Goal: a shear modulus of 90 GPa, within 4 GPa, among 11 crystals of space group P2/m. Candidates are run singly with PET-MAD-S 1.6 in UPET.

The table lists the mean nearest-neighbour distance of every candidate, taken from earlier calculations.

```
candidate   mean nearest-neighbour distance (Å)
W3Mo5                                      2.74
YSc8GaN10                                  2.22
TaVS5                                      2.28
WMo3                                       2.73
AlAgB4C4                                   1.68
Cs5RbI6                                    3.93
KSc2AgSe4                                  2.79
Y2ScAlN4                                   2.26
Ta2NbWO8                                   2.00
Na2LiAs3S6                                 2.52
Pb6Te5Se                                   3.21
```

Earlier results for crystals of space group P2/m show that those with a larger mean nearest-neighbour distance mostly have a lower shear modulus. This guides the choice of the next candidate.

Cs5RbI6 is calculated first and gives 8 GPa. The result is below target. Next is W3Mo5, with a smaller mean nearest-neighbour distance of 2.74 Å, giving 102 GPa. The last two results, joined by a straight line, point to a mean nearest-neighbour distance of about 2.89 Å. Next is KSc2AgSe4 (2.79 Å): 20 GPa. The results and the guiding rule place the required mean nearest-neighbour distance between 2.74 Å and 2.79 Å, for a target of 90 GPa. No remaining candidate has a mean nearest-neighbour distance in that range, so the search ends here. The nearest value obtained was 102 GPa, for W3Mo5.